Using GPAW 26.7.0 with revPBE, a series of runs is made to locate the biaxial strain in the (0001) plane at which the minimum direct gap of MoSeS (P-3m1) matches 1.25 eV to within 0.02 eV. Note on method: the structures were relaxed with PBE+D3(BJ) ahead of, and independently of, the calculations reported here. Runs may be carried out at 0, +1.2, +2.4 and +3.6 %, and at no other settings.

Starting at 0 % yields 1.57 eV. The first run was made at one end of the range of settings, and its value came out too high. Only settings on one side of it therefore remain, so +1.2 % was run next, giving 1.45 eV. The last two points, joined by a straight line, meet the target at around +3.2 %. Taking the nearest available setting, +3.6 %, the result is 1.24 eV. This falls within tolerance, so the search is complete after three runs.